Finding the biaxial strain in the (0001) plane that gives W2Te2SeS (P3m1) its desired volume per atom

Calculations with r2SCAN+D3(BJ), performed in VASP, are used to locate the biaxial strain in the (0001) plane at which W2Te2SeS (P3m1) has a volume per atom of 23.01 Å³, within 0.10 Å³. Calculations are available only at the following settings: -3, -1.5, 0, +1.5 and +3 %.

The search begins at +1.5 %, where the result is 22.71 Å³. It is well established that stretching a crystal usually gives it more volume. As the current result was too low, the setting +3 % was the sensible next choice, and it returned 23.24 Å³. None of the available settings reproduces 23.01 Å³ within the tolerance. The two adjacent settings +1.5 % and +3 % give results on either side of it. The closest is +3 %, at 23.24 Å³, while a straight line drawn between the two results crosses the target at approximately +2.3 %.